Aim of this series: pick out, from 12 crystals of space group C2/m that contain bismuth, a crystal with a Young's modulus of 53.19 GPa within 5.00 GPa, calculating one candidate at a time with PET-OMat-S in UPET.

The table below records the mean nearest-neighbour distance of the candidates, taken from earlier calculations.

```
candidate,mean nearest-neighbour distance (Å)
In2Ag3Bi2,2.99
K2BiSbTe4,3.24
Tl2BiSbTe4,3.21
Na2BiSbTe4,3.16
TaPb2BiO6,2.15
Ba2SrCaLi4Bi4,3.09
In2Ni3Bi2,2.64
LiTl2Bi3Se6,2.98
Na2LiBi3S6,2.84
Ni3Sn2Bi2,2.66
ScBiN2,2.28
Co2AuBiO4,2.03
```

For crystals of space group C2/m that contain bismuth, earlier results showed mean nearest-neighbour distance and Young's modulus moving in opposite directions: where the mean nearest-neighbour distance was larger, the Young's modulus was mostly lower. The candidates were chosen accordingly. Started with TaPb2BiO6, which gave 105.96 GPa. Result too high. Moved to a larger mean nearest-neighbour distance with In2Ni3Bi2 (2.64 Å): 87.71 GPa. Since the value was too high, the next candidate needed a larger mean nearest-neighbour distance. Na2LiBi3S6, at 2.84 Å, was run and gave 57.79 GPa. Its result lay within the tolerance, so this was the crystal looked for. The search ended after three runs.